We look among 11 single layers for one with an ionisation energy of 8.03 eV, within 0.10 eV. The ionisation energy is calculated for one candidate at a time, with SCAN in VASP. We used structures relaxed with PBE. The table lists the band gap of each candidate, taken from earlier calculations.

| candidate | band gap (eV) |
|---|---|
| Sb2Se3 | 0.91 |
| CdGeCl6 | 2.90 |
| Sb2Te3 | 0.78 |
| FePTe3 | 0.45 |
| CdSnCl6 | 3.41 |
| Al2SeS | 2.37 |
| PtSnSe4 | 1.14 |
| Mo2SeS3 | 1.71 |
| ScSbTe2Se | 1.22 |
| GeSe | 1.32 |
| Sc4Se3S3 | 1.87 |

In earlier results for single layers, a higher ionisation energy mostly comes with a larger band gap. Candidates are chosen with this in mind. For Mo2SeS3, the first candidate, the ionisation energy is 5.98 eV. Below the target, the search moves to a larger band gap and takes CdSnCl6 (3.41 eV). This gives 8.38 eV. Linear estimate: a band gap of about 3.16 eV. Nearest remaining candidate: CdGeCl6, at 2.90 eV. Result: 8.15 eV. By a straight line through the last two points, the target lies near a band gap of 2.63 eV. We take Al2SeS, with 2.37 eV, and obtain 6.28 eV. The search ended without a match. The results so far and the search rule place the wanted band gap between 2.37 eV and 2.90 eV. No untried candidate falls in that range. The closest result was that of CdGeCl6, at 8.15 eV.